# Mg2SiSnN4 (I-4): adjusting biaxial strain in the (001) plane to reach a given band gap

The aim is to find the biaxial strain in the (001) plane at which Mg2SiSnN4 (I-4) has a band gap of 2.093 eV to within 0.008 eV, using PBE+D3(BJ) in VASP 6.6.1. The crystal structures had been relaxed beforehand with PBEsol. The settings open to us are limited to 0, +1.5, +3 and +4.5 %.

Starting at 0 %, we obtain 2.157 eV. Starting from an extreme setting gave a value above the target. That leaves only the settings on one side, and +1.5 % comes next, at 2.093 eV. Close enough to 2.093 eV, so the search is complete.